Adjusting strain along [001] under uniaxial stress to bring TaNO (P2_1/c) to a target band gap

Question: at which strain along [001] under uniaxial stress does the band gap of TaNO (P2_1/c) reach 1.885 eV, within 0.005 eV? I answer it with PBE calculations in SIESTA 5.4.2. My calculations are restricted to -3.6, -2.4, -1.2 and 0 %, so the answer has to come from those runs.

First run at -3.6 %: 1.773 eV. With the first run at an end of the range and its value too low, only settings on one side remain. I tried -1.2 % and got 1.866 eV.

Closer, but not there yet. I go on to 0 %, which gives 1.882 eV. The result matches the target of 1.885 eV closely enough, so I end the search.